Calculations with r2SCAN in VASP were used to establish the biaxial strain in its plane at which Pt4SeS7 (single layer) attained a band gap of 1.788 eV, with a tolerance of 0.006 eV. The grid of settings comprised 0, +0.5, +1 and +2 % only.

The first run, at +0.5 %, gave 1.887 eV. The result exceeded the target. With only one point available, the direction of change was unknown, and a further run at 0 % gave 1.915 eV.

A straight line through the last two runs reached the target at about +2.27 %. The nearest available setting was +2 %, which gave 1.789 eV. This lay close enough to the target of 1.788 eV, and the search stopped after three runs.